Which of the crystals of space group P4/mmm had the wanted maximum zone-centre phonon frequency without LO shift

Among 11 crystals of space group P4/mmm, one was sought with a maximum zone-centre phonon frequency without LO shift of 712.9 cm⁻¹, within 20.0 cm⁻¹. The SevenNet-0 calculations, run in SevenNet, took one candidate at a time. Below are the candidates together with their mean nearest-neighbour distance, as found in earlier calculations.

| candidate | mean nearest-neighbour distance (Å) |
|---|---|
| Ta3Nb | 2.8758 |
| ScNbSn2O6 | 2.1598 |
| HfNbPb2O6 | 2.2292 |
| EuNb2O6 | 2.0744 |
| FeNi | 2.5105 |
| CdSnS2 | 2.8332 |
| Sr6CSN2 | 2.7198 |
| TiAl2Cu | 2.7286 |
| NbRu | 2.7638 |
| Ba2HgPdO4 | 2.2166 |
| Ca2TiPbO6 | 2.1343 |

Earlier results for crystals of space group P4/mmm showed that those with a larger mean nearest-neighbour distance mostly had a lower maximum zone-centre phonon frequency without LO shift, and this guided the choice.

Ca2TiPbO6 was calculated first. Its maximum zone-centre phonon frequency without LO shift came to 795.5 cm⁻¹.

That was too high, so the next candidate had a larger mean nearest-neighbour distance: HfNbPb2O6, with 2.2292 Å. It gave 605.9 cm⁻¹.

A straight line through the last two results put the target at a mean nearest-neighbour distance of about 2.1756 Å. Of the remaining candidates, ScNbSn2O6 came nearest, with 2.1598 Å, and it gave 709.0 cm⁻¹.

This was the crystal in question, since its value lay within the tolerance of the target.